Biaxial strain in the (0001) plane required for a target minimum direct gap in Si3Ge3N8 (P-6)

For Si3Ge3N8 (P-6), the biaxial strain in the (0001) plane is varied until the minimum direct gap is within 0.020 eV of 2.783 eV. The runs use PBE in VASP 6.6.1. No runs can be made at settings other than 0, +0.5, +1 and +1.5 %.

The initial run is at 0 %. It gives 3.006 eV. The first run used the setting at one end of the range. Its value was too high. Only settings on one side are left, so +0.5 % is next. It gives 2.894 eV. Fitting a straight line to the last two results puts the target near +1.00 %. The run is made at +1 %, the nearest available setting, giving 2.773 eV. This is within the tolerance, and the search ends here.

For reference, all runs are tabulated below in the order of execution.

```
strain (%)  minimum direct gap (eV)
0                             3.006
0.5                           2.894
1                             2.773
```